## Which pressure gives YAl2Si2 (P-3m1) the lattice parameter c we want

We want the pressure at which YAl2Si2 (P-3m1) has a lattice parameter c of 6.4897 Å, give or take 0.0080 Å. I used PBEsol in the unnamed plane-wave code to find it. The settings available to me are 0, 2, 4, 6 and 8 GPa, and nothing in between.

The first run, at 4 GPa, gives 6.4013 Å. The current value is too low. The relevant fact here is that pressure usually shortens the lattice parameters. Following it, the next setting is 2 GPa. That run gives 6.4456 Å. A linear estimate through the last two runs points to about 0.0 GPa. 0 GPa is the nearest setting available, and it gives 6.4940 Å. This is close enough to 6.4897 Å. The search ends after three runs.